The aim was to identify, among 11 crystals that contain tantalum, a crystal whose density of states near the Fermi level equals 0.33 states/eV per atom to within 0.03 states/eV per atom. Calculations at the PBEsol level were run with VASP 6.6.1 for one candidate at a time. For all candidates, the mean atomic mass was known beforehand. The values are given below.

```json
[
  {"candidate": "ZrTaV2Ge2 (P4mm)", "mean atomic mass (u)": 86.55},
  {"candidate": "HfTaSiO6 (Imm2)", "mean atomic mass (u)": 53.72},
  {"candidate": "Ta2CoNiSi2 (R3m)", "mean atomic mass (u)": 89.28},
  {"candidate": "TaVW2 (P4/mmm)", "mean atomic mass (u)": 149.89},
  {"candidate": "TaW2C3 (P-6m2)", "mean atomic mass (u)": 97.44},
  {"candidate": "TaPt2Te6 (C2/m)", "mean atomic mass (u)": 148.52},
  {"candidate": "TaVSi2 (R-3m)", "mean atomic mass (u)": 72.02},
  {"candidate": "TaAg3 (Cu3Au type)", "mean atomic mass (u)": 126.14},
  {"candidate": "ZrTaSi2 (P2_1/m)", "mean atomic mass (u)": 82.09},
  {"candidate": "CaTa2PbO6 (I-42m)", "mean atomic mass (u)": 70.52},
  {"candidate": "TaCu2Rh (P4/mmm)", "mean atomic mass (u)": 102.74}
]
```

The selection is guided by earlier results for crystals that contain tantalum, in which a higher mean atomic mass mostly went with a higher density of states near the Fermi level.

A first calculation for HfTaSiO6 gave 0.11 states/eV per atom.

The value falls short of the target. Accordingly, CaTa2PbO6, whose mean atomic mass is higher at 70.52 u, was calculated next and yielded 0.33 states/eV per atom.

This crystal is therefore the one that was sought, and the search is ended.